Which of 9 crystals of three elements has a static permittivity of 11.8, within 0.6? We calculated the static permittivity for one candidate at a time with SG4 in VASP. Previous calculations provide the minimum direct gap for every candidate, listed below.

| candidate | structure | minimum direct gap (eV) |
|---|---|---|
| SrSiO3 | cubic perovskite | 3.586 |
| BaZrO3 | cubic perovskite | 3.373 |
| AlAgO2 | R-3m | 2.841 |
| MgGeN2 | I-42d | 2.581 |
| BaSrTe2 | R-3m | 1.989 |
| Ba2Cu2O3 | C2/m | 1.990 |
| LaAlO3 | R-3c | 3.941 |
| Ca2MgO3 | P-3m1 | 4.253 |
| TiZnO3 | R-3 | 3.070 |

The choice is guided by earlier results for crystals of three elements: in these, a larger minimum direct gap usually comes with a higher static permittivity.

Starting with SrSiO3, we obtain 19.2. Above the target, hence a smaller minimum direct gap: BaZrO3, with 3.373 eV, gives 71.0. For BaZrO3 the value went the wrong way despite the rule of thumb, which shows that the minimum direct gap does not decide everything. We carried on. With the value too high, BaSrTe2 is chosen next for its smaller minimum direct gap of 1.989 eV. Its result is 12.1. This crystal matches the target of 11.8, and the search stops.